Biaxial strain in the (001) plane required for a given band gap of CeO2 (fluorite)

At what biaxial strain in the (001) plane does CeO2 (fluorite) have a band gap of 3.66 eV, within 0.01 eV? Calculations with HSEsol in VASP answer this. Relaxed structures served as input, obtained beforehand with PBEsol. Of all possible settings, only -2.4, -1.6, -0.8 and 0 % are covered by calculations.

Starting at 0 % yields 3.57 eV. Too low a value at the very first setting, which lies at one end of the range, leaves settings on one side only. Of these, −0.8 % is tried next and gives 3.61 eV. A straight line through the last two runs reaches the target at about −1.80 %. The nearest available setting is −1.6 %, which gives 3.64 eV. The last two runs, joined by a straight line, point to roughly −2.13 %. −2.4 % is the closest setting available and yields 3.66 eV. Here the result is close enough to 3.66 eV to fall within the tolerance, which ends the search.